The aim was to find which of 9 crystals that contain selenium had a longitudinal speed of sound of 3.284 km/s, within 0.030 km/s. The longitudinal speed of sound was calculated with PET-OMAD-S in UPET for one candidate at a time.

Values of the mean atomic mass, already known for every candidate, are given in the table below.

| candidate | mean atomic mass (u) |
|---|---|
| LiZn2InSe4 (I-42m) | 71 |
| MgSe (rock salt) | 52 |
| Cd6SeS5 (P31m) | 76 |
| MgPbSeS (R3m) | 86 |
| Ge4Te2SeS (C2/m) | 82 |
| Zn4Te3Se (R3m) | 90 |
| ZnHgSe2 (R3m) | 106 |
| GeSn2TeSe3 (Cm) | 96 |
| Cd2HgSe3 (I-4m2) | 110 |

Earlier work on crystals that contain selenium had shown a general tendency for a higher mean atomic mass to accompany a lower longitudinal speed of sound, and the search followed this tendency.

The first calculation, for Cd6SeS5, yielded 4.009 km/s. The value lay above the target, so the search moved to a higher mean atomic mass. For Zn4Te3Se, with 90 u, the calculation gave 3.836 km/s. To lower the result, a candidate with a higher mean atomic mass was selected, namely ZnHgSe2 (106 u). It gave 3.423 km/s. As the value exceeded the target, the next candidate was Cd2HgSe3, whose mean atomic mass was higher at 110 u. The result was 3.295 km/s. The crystal was therefore the one sought, and the search concluded.